For MoSeS (R3m), the minimum direct gap depends on biaxial strain in the (0001) plane. The aim is a value of 1.63 eV, within 0.02 eV. The calculations are done with r2SCAN+rVV10 in VASP. The crystal structures were relaxed beforehand with r2SCAN+D3(BJ). The settings at which a calculation may be performed are restricted to -1.5, -0.75, 0, +0.75 and +1.5 %.

The search begins at 0 %. There the value is 1.68 eV. The value is above the target. The direction is not yet known. A second run at +0.75 % gives 1.60 eV. Here the search stops without success. The results for 0 % and +0.75 % lie on either side of 1.63 eV. No setting sits between these two. Neither result falls within the tolerance. Of the two, +0.75 % is closer, giving 1.60 eV. A linear estimate places the target near +0.47 %.